## Crystals of space group I-42m: looking for a given effective hole mass

This search goes through 15 crystals of space group I-42m to find one with an effective hole mass of 1.67 mₑ within 0.06 mₑ. Candidates are calculated one by one using PBEsol in SIESTA. Here are the band gaps of the candidates, all from earlier calculations.

```
candidate	band gap (eV)
NaLaHf2O6	3.96
ScZn2CuS4	1.67
Na2CdSnS4	1.93
YScAl2O6	3.00
ScAl2BiO6	2.58
SrZr2PbO6	3.32
Mg2AlAgTe4	1.76
Ga2CdSiAs4	0.32
KLaHf2O6	4.00
Mg2AlAuTe4	1.24
Li3PS4	2.81
CdAu2SiS4	0.30
Mg2GaCuSe4	0.98
Zr2HfSiO8	3.92
Ga3InP4	1.43
```

Within crystals of space group I-42m, earlier results link the two properties. Crystals with a larger band gap mostly have a larger effective hole mass, and we pick the next candidate with this in mind.

The search begins with Mg2GaCuSe4. Its effective hole mass is 0.46 mₑ. Since the result is too low, the next candidate should have a larger band gap. We take Zr2HfSiO8 (3.92 eV) and get 1.98 mₑ. Drawing a straight line through the last two points, we expect the target near a band gap of 3.32 eV. We pick SrZr2PbO6 (3.32 eV), the nearest remaining, and get 1.67 mₑ. This is the one we were looking for, found after three runs.